The aim is to find the strain along [001] under uniaxial stress at which Al2Au (antifluorite) has a uniaxial stress of -1.11 GPa, to within 0.10 GPa. Each run uses PBEsol in VASP 6.6.1. No setting other than -1.5, -0.75, +0.75 and +1.5 % is available for a run.

The search begins at +1.5 %, which gives 1.10 GPa. It is established that more stretching needs more tensile stress. With the value so far too high, the search continues at +0.75 %. The result is 0.57 GPa. A straight line through the last two runs reaches the target at about -1.63 %. The nearest available setting is -1.5 %, which gives -1.17 GPa. This meets the tolerance. The search is complete.